Cd6TeSe2S3 (Cm) and the strain along [100] under uniaxial stress needed for a target uniaxial stress

At which strain along [100] under uniaxial stress does the uniaxial stress of Cd6TeSe2S3 (Cm) reach −0.8 GPa, within 0.1 GPa? Calculations with Stillinger-Weber in LAMMPS 22 Jul 2025 answer this. Only the settings -1, -0.5, +0.5 and +1 % are available for calculation.

Starting at +0.5 %, we get 0.4 GPa. So far the result is too high, and physics points the way: more stretching needs more tensile stress. The search therefore tries −0.5 % and obtains −0.4 GPa. Drawing a straight line through the two latest points puts the target near −1.00 %. At −1 %, the nearest setting we can use, the value is −0.8 GPa. That meets the target of −0.8 GPa within the tolerance, so no further runs are needed.